A target elastic constant C44 among crystals that contain aluminium

Out of 11 crystals that contain aluminium, one is sought whose elastic constant C44 equals 34.2 GPa within 3.0 GPa. The elastic constant C44 is computed candidate by candidate with SevenNet-l3i5 in SevenNet 0.13.0.

The formation energy of every candidate is known from earlier calculations. The following table collects these values.

```
candidate,structure,formation energy (eV/atom)
YAlIn2O6,R3,-2.350
Al2Cu2Ag,R3m,-0.087
Ta6AlSi,Pm-3,-0.199
Zr3Hf3AlGe,R-3,-0.326
LaScAl2O6,Fm-3m,-3.057
V2ZnAl,P4/mmm,-0.121
Sc2AlN3,R3,-1.572
TiTaAl5Co,P4/mmm,-0.297
AlBi3O6,R3,-1.548
AlIn4N5,R3m,-0.159
Al4CuAg,P4/mmm,0.039
```

Earlier work on crystals that contain aluminium links the formation energy to the elastic constant C44 inversely. Where the formation energy is higher, the elastic constant C44 mostly falls. This guides the selection. The calculation begins with Zr3Hf3AlGe and yields 50.3 GPa. The target lies below this value. The next crystal should have a higher formation energy, and Al4CuAg, at 0.039 eV/atom, is chosen. Its result is 31.4 GPa. This crystal meets the target of 34.2 GPa within the tolerance. Two runs were needed in total.